In this example, the share of Eu replaced by Ba is sought at which the Young's modulus of EuO (rock salt) reaches 124.9 GPa, within 3.0 GPa. The question is answered by calculations with MACE-MPA-0 in MACE 0.3.16. It should be kept in mind that runs are possible at 0, 25, 50, 75 and 100 % and at no other settings.

To begin with, a calculation is made at 75 %. It gives 99.0 GPa.

So far the value is too low. One run is not enough to show which way to go, so the calculation is repeated at 100 %, giving 87.1 GPa.

The next setting is found with a straight line through the last two runs, which meets the target at about 21 %. At 25 %, the nearest setting available, a value of 126.6 GPa is obtained.

This is within the tolerance, so the search is complete.